At which biaxial strain in the (001) plane does Co2NiPdPt2 (C2/m) reach a density of 13.711 g/cm³, within 0.010 g/cm³? We answer that by running MACE-MPA-0 calculations in MACE. Keep in mind that the choices are -1, -0.5, 0, +0.5 and +1 %. We can't do a run at any other setting.

At 0 %, the result is 13.858 g/cm³.

We know that stretching a crystal usually lowers its density. With the current value too high, the sensible next step is +0.5 %, and that gives 13.783 g/cm³.

From a straight line through the last two runs, the target should be around +0.98 %. We run at +1 %, the nearest available setting, and get 13.708 g/cm³.

That's within the tolerance of the target, so we can stop here.